Our aim is a surface energy of 0.588 J/m² for NiTeSe (P3m1), within 0.004 J/m², by choosing the thickness of a film with (11-20) faces. We find the right setting through PET-OMat-S calculations done with UPET 0.3.1. Only the following settings can be computed: 3.7, 5.6, 7.5 and 9.3 Å.

A first run at 5.6 Å gives a value of 0.552 J/m². That lies below the target. To see which direction helps, we add a run at 3.7 Å, and obtain 0.350 J/m². We moved the wrong way, and the next run is at 7.5 Å, on the other side. It yields 0.591 J/m². This is within the tolerance, so the search ends here.